Which of the crystals that contain barium has the wanted refractive index

Which of 14 crystals that contain barium has a refractive index of 1.600, within 0.030? We calculated the refractive index one candidate at a time with PBE in VASP. Earlier calculations provide the minimum direct gap for the candidates, as summarised in the table.

| candidate | structure | minimum direct gap (eV) |
|---|---|---|
| BaSrTiPbO6 | Pmm2 | 1.5 |
| Ba3CaF8 | Pm-3m | 6.2 |
| BaBe3O4 | P-62c | 4.4 |
| Ba2ZrSnO6 | Fm-3m | 3.7 |
| Ba3PbF8 | Pm-3m | 5.8 |
| BaZrSnPbO6 | F-43m | 3.1 |
| Ba3CaCl8 | Pm-3m | 4.8 |
| Ba3ZrSn2O9 | P4/mmm | 1.6 |
| Ba2H3NO6 | P-62m | 2.8 |
| Ba3CaBr8 | Pm-3m | 3.9 |
| BaCdSO | R3m | 1.8 |
| BaCaTi2O6 | Amm2 | 2.6 |
| BaCaZr2O6 | Cmmm | 3.3 |
| BaSrHfSnO6 | Pmmm | 3.3 |

The choice is guided by earlier results for crystals that contain barium, in which a larger minimum direct gap mostly came with a lower refractive index. The first candidate is BaBe3O4, whose refractive index comes out as 1.830. The result exceeds the target, so the next choice was Ba3CaCl8, with its larger minimum direct gap of 4.8 eV. It gives 1.716. This is too high, so we turned to a crystal with a larger minimum direct gap: Ba3PbF8, whose minimum direct gap is 5.8 eV, gives 1.598. With this the target of 1.600 is met within the tolerance, and this crystal is the answer.